PBEsol calculations in VASP are used to find the biaxial strain in the (001) plane at which Ag3PS4 (Pmn2_1) has an effective hole mass of 1.140 mₑ, to within 0.006 mₑ. Only the settings 0, +1.2, +2.4 and +3.6 % are open for runs.

At 0 % the calculation gives 0.772 mₑ. With the first run at one end of the range and its value too low, there is only one direction left to search. +1.2 % comes next and yields 0.826 mₑ. Right direction, not far enough. Next at +2.4 %: 1.124 mₑ. Still short of the target. Going further, to +3.6 %, gives 1.140 mₑ. This meets the target within the tolerance, and no further runs are needed.

The full set of runs follows, in order of execution.

<table>
<tr><th>strain (%)</th><th>hole mass (mₑ)</th></tr>
<tr><td>0</td><td>0.772</td></tr>
<tr><td>1.2</td><td>0.826</td></tr>
<tr><td>2.4</td><td>1.124</td></tr>
<tr><td>3.6</td><td>1.140</td></tr>
</table>